**Matching a target effective electron mass across crystals of space group P6_3mc**

This search asks which of 13 crystals of space group P6_3mc has an effective electron mass of 0.37 mₑ, within 0.02 mₑ. We calculate the effective electron mass with PBE+D3(BJ) in GPAW, one candidate at a time.

The following table lists the minimum direct gap for each candidate, taken from earlier calculations.

```
candidate  minimum direct gap (eV)
HfS2                           1.9
MoTeSe                         1.3
GaInSeS                        0.6
WTeSe                          1.4
BiTeI                          1.2
WSeS                           1.7
MoSeS                          1.6
PbI2                           2.2
GaInS2                         1.0
GaSe                           0.8
SnS2                           1.4
CdI2                           2.3
Al2SeS                         2.3
```

The search draws on a trend from earlier results: crystals of space group P6_3mc with a larger minimum direct gap mostly have a larger effective electron mass.

First, we calculate WSeS and obtain 0.47 mₑ. Since the value is too high, we move to a smaller minimum direct gap and calculate MoTeSe (1.3 eV), which yields 0.49 mₑ. The rule of thumb fails for MoTeSe, whose result moves away from the target. Other factors besides the minimum direct gap matter. Since the value is too high, we move to a smaller minimum direct gap and calculate GaSe (0.8 eV), which yields 0.11 mₑ. A straight line through the last two results puts the target at a minimum direct gap of about 1.1 eV. Among the remaining candidates, BiTeI comes nearest (1.2 eV), and it gives 0.38 mₑ. BiTeI meets the target with 0.38 mₑ, after four runs.